Locating a given minimum direct gap among crystals of space group P4/mmm that contain bromine

A search was made among 8 crystals of space group P4/mmm that contain bromine for a minimum direct gap of 4.0 eV, within 0.1 eV, with each candidate calculated in turn using SCAN in VASP 6.6.1. The following table records the mean nearest-neighbour distance of the candidates, taken from calculations made earlier.

| candidate | mean nearest-neighbour distance (Å) |
|---|---|
| KBaI2Br | 3.50 |
| CsPbI2Br | 3.30 |
| CsSnBrCl2 | 3.04 |
| CsGeI2Br | 3.11 |
| CsSnI2Br | 3.26 |
| K2PdBr4 | 2.72 |
| RbPbI2Br | 3.30 |
| KCdI2Br | 3.08 |

Earlier work on crystals of space group P4/mmm that contain bromine had shown a general tendency for a larger mean nearest-neighbour distance to accompany a larger minimum direct gap, and the search followed this tendency.

The first calculation, for RbPbI2Br, yielded 1.6 eV. Being too low, the result led to the choice of KBaI2Br, a crystal with a larger mean nearest-neighbour distance of 3.50 Å, which yielded 4.0 eV. With this result the search was complete, as the crystal met the target.